### A search over biaxial strain in the (001) plane for a target band gap in Zr2BrN2Cl (Pmm2)

Aim of this experiment: find the biaxial strain in the (001) plane that brings the band gap of Zr2BrN2Cl (Pmm2) to 1.648 eV (tolerance 0.010 eV). Method: LDA, as implemented in PySCF 2.15.1. We took the crystal structures from an earlier relaxation with PBE+D3(BJ). Each run must use one of the settings -0.8, 0, +0.8 and +1.6 %. Other settings are not available.

The starting point is -0.8 %, with a result of 1.803 eV.

The first run used a setting at one end of the available range, and its result came out too high. Only settings on one side are left to try, so the next run uses +0.8 %. It gives 1.652 eV. That is close enough to the target, and no further run is needed.